**Matching a wanted maximum zone-centre phonon frequency without LO shift among crystals of space group P3m1**

The goal is a crystal with a maximum zone-centre phonon frequency without LO shift of 422.7 cm⁻¹, within 6.0 cm⁻¹, from a pool of 9 crystals of space group P3m1. Calculations with SevenNet-l3i5+D3(BJ), run in SevenNet 0.13.0, check the candidates one by one.

From earlier calculations, the bulk modulus of each candidate is already known:

| candidate | bulk modulus (GPa) |
|---|---|
| MgHgS2 | 54.4 |
| Zn2PBr | 39.1 |
| In4Se3S | 30.4 |
| Al4As3P | 79.2 |
| ZnCd3Te2Se2 | 45.7 |
| ZnPb2I6 | 16.4 |
| Zn2Cd5HgSe8 | 51.3 |
| Ga4TeSe3 | 28.8 |
| Ga4Se3S | 35.8 |

Earlier results for crystals of space group P3m1 show that those with a higher bulk modulus mostly have a higher maximum zone-centre phonon frequency without LO shift. This guides the choice of the next candidate.

Calculated first, Zn2Cd5HgSe8 yields a maximum zone-centre phonon frequency without LO shift of 206.3 cm⁻¹. The result is too low. Aiming higher, we pick a candidate with a higher bulk modulus, namely Al4As3P with 79.2 GPa, and obtain 418.7 cm⁻¹. That matches the target of 422.7 cm⁻¹ within the tolerance, so the search ends with this crystal.